This search looks for the pressure that brings the lattice parameter c of AgIrW2 (Pmm2) to 4.916 Å. A deviation of up to 0.004 Å is accepted. All runs use MACE-MPA-0 in MACE. Only the settings 0, 3, 6 and 12 GPa were available for the runs.

The starting point is 0 GPa. It gives 4.989 Å. The value obtained so far is too high. Since pressure usually shortens the lattice parameters, the search moves to 3 GPa. This run gives 4.969 Å.

A linear estimate from the last two points puts the target near 11.0 GPa. We run at 12 GPa, the closest setting available. The result is 4.919 Å. The result falls within the tolerance. In total, the search took three runs.